**Adjusting the strain along [010] under uniaxial stress to set the uniaxial stress of In6Se7 (P2_1/m)**

For In6Se7 (P2_1/m), we search for the strain along [010] under uniaxial stress that brings the uniaxial stress to -0.822 GPa within 0.100 GPa. Each run is an r2SCAN calculation in VASP 6.6.1. Keep in mind that calculations can be run only at -1.6, -0.8, +0.8 and +1.6 %, so the answer has to be one of these settings.

At +0.8 %, the first calculation gives 0.494 GPa. The result so far is too high, and more stretching needs more tensile stress. On that basis the search continues with -0.8 %, which returns -0.517 GPa.

A linear estimate from the last two runs puts the target near -1.28 %. We run at -1.6 %, the closest setting available, and get -1.071 GPa. No setting reaches the target of -0.822 GPa within the tolerance. The neighbouring settings -1.6 % and -0.8 % give results on either side of it, but neither is close enough. The closest is -1.6 %, with -1.071 GPa. A straight line between the two results reaches the target at about -1.24 %.